For LiNbO3 (R-3c), the band gap is to be brought to 2.526 eV, within 0.008 eV, by choice of pressure. Each run is a calculation with PBE in SIESTA. Before these calculations, the structures were relaxed with PBEsol. Runs can be carried out at 0, 3, 6 and 9 GPa and at no other setting.

A first calculation at 0 GPa returns 2.467 eV. The first run, made at the end of the available range, gave too low a value. This leaves the settings on one side only. Of these, 6 GPa is next, and it yields 2.584 eV.

Fitting a straight line to the last two runs gives roughly 3.0 GPa. The closest setting is 3 GPa, where the value is 2.529 eV. The result lies within the tolerance, and the search stops here, after three runs.